Calculations with PBE in VASP are used to find out at which biaxial strain in the (111) plane the density of Na2MoO4 (spinel) equals 3.496 g/cm³, to within 0.006 g/cm³. The set of settings for which runs can be carried out is fixed to -1.5, -0.75, 0, +0.75 and +1.5 %.

The starting point is +1.5 %, and the result there is 3.430 g/cm³. The current result is too low. Since stretching a crystal usually lowers its density, the next setting is chosen on the side that corrects this, which is 0 %. It gives 3.494 g/cm³. This value matches 3.496 g/cm³ within the tolerance, which ends the search.